The question was which of 12 crystals of space group C2 had a band gap of 2.20 eV, within 0.10 eV. We calculated the band gap one candidate at a time, with PBEsol in the unnamed code. Earlier work had computed the formation energy for all candidates. The values follow.

| candidate | formation energy (eV/atom) |
|---|---|
| Na8TiSn3O12 | -1.941 |
| RbCuH2O2 | -0.971 |
| SiGeSn2O8 | -1.792 |
| Cd2Si2AsP3 | -0.181 |
| Ga2Cu2Te3S | -0.307 |
| NbNiSi2Ge2 | -0.101 |
| In2Ag2SeS3 | -0.421 |
| Li2ZnSiSe2S2 | -0.914 |
| Cu4PdSn | -0.103 |
| MgZn3Te2Se2 | -0.635 |
| Na2Al2SeS3 | -1.167 |
| AlGaAg2As2I2 | -0.182 |

We relied on a trend seen in crystals of space group C2. Where the formation energy was higher, the band gap was mostly smaller. The next candidate was picked on that basis.

First came NbNiSi2Ge2. Its band gap was 0.00 eV. This was too low. We picked Na2Al2SeS3, with a lower formation energy of -1.167 eV/atom. The result was 3.23 eV. From the last two results, a straight line pointed to a formation energy near -0.827 eV/atom. We took Li2ZnSiSe2S2, whose formation energy was -0.914 eV/atom. It gave 2.16 eV. This was the one. It met the target of 2.20 eV, and the search ended after three runs.